# Setting the lattice parameter a of Si4Ge2Sn3C5 (Cm) through the pressure

At which pressure does the lattice parameter a of Si4Ge2Sn3C5 (Cm) reach 13.2440 Å, within 0.0200 Å? Answered by r2SCAN calculations in VASP 6.6.1. Settings other than 0, 1.5, 3 and 4.5 GPa cannot be run.

Run 1, at 0 GPa, gives 13.3009 Å. The result so far is too high, and pressure usually shortens the lattice parameters. 3 GPa is therefore next and gives 13.1236 Å.

A straight line through the last two results points to about 1.0 GPa. 1.5 GPa is the nearest setting and gives 13.2091 Å. No match. The target of 13.2440 Å sits between the results for the adjacent settings 0 GPa and 1.5 GPa, both outside tolerance. 1.5 GPa is closest with 13.2091 Å. A straight line between the two results meets the target at roughly 0.9 GPa.